## Target minimum direct gap: a search over crystals of two elements

Target: a minimum direct gap of 0.569 eV, within 0.100 eV, among 11 crystals of two elements. Candidates are computed one by one using LDA in CP2K 2026.2. Prior to these runs, each structure was relaxed with r2SCAN.

Known values of the mean atomic mass for the candidates:

\begin{tabular}{lrr}
\hline
candidate & structure & mean atomic mass (u) \\
\hline
Si3Sn & P2/m & 50.74 \\
CdS & P3m1 & 72.23 \\
FeAs2 & Pnnm & 68.56 \\
GeC5 & P3m1 & 22.11 \\
Al2O3 & Ia-3 & 20.39 \\
GaAs & zinc blende & 72.32 \\
Zn3P2 & P4\_2/nmc & 51.62 \\
MgO & wurtzite & 20.15 \\
CrSi2 & P6\_422 & 36.06 \\
Ga3Fe & P4\_2/mnm & 66.25 \\
TiO2 & Pnma & 26.62 \\
\hline
\end{tabular}

Earlier results show that, for crystals of two elements, the minimum direct gap is mostly smaller when the mean atomic mass is higher. This guides which candidate comes next.

Starting with GaAs, the minimum direct gap comes out as 0.249 eV. Since the value is too low, we pick FeAs2 with its lower mean atomic mass (68.56 u) and obtain 0.440 eV. A straight line through the last two results puts the target at a mean atomic mass of about 66.02 u. Closest among those left is Ga3Fe (66.25 u), which gives 0.640 eV. The result is within tolerance, so this is the crystal sought, and the search ends after three runs.